Finding the share of Cu replaced by Ni that gives Cu (fcc) the wanted density of states near the Fermi level

We look for the share of Cu replaced by Ni that gives Cu (fcc) a density of states near the Fermi level of 0.583 states/eV per atom, within 0.060 states/eV per atom, using PBEsol calculations in the unnamed plane-wave code. Runs can only be set up at the following settings: 0, 25, 75 and 100 %.

We start at 100 % and obtain 1.532 states/eV per atom. Since the starting setting was an extreme one and its result came out too high, the search can only move in one direction. Trying 75 % gives 1.316 states/eV per atom.

Since the last step did not go far enough, we continue to 25 % and get 0.559 states/eV per atom. The target of 0.583 states/eV per atom is now met within the tolerance, and the search is complete. Between the runs, an interpolation puts the exact value of 0.583 states/eV per atom at about 26.6 %.

All the runs from this section are collected in the following table, in the order they were carried out.

| share replaced (%) | DOS within 0.4 eV of the Fermi level (states/eV per atom) |
|---|---|
| 100 | 1.532 |
| 75 | 1.316 |
| 25 | 0.559 |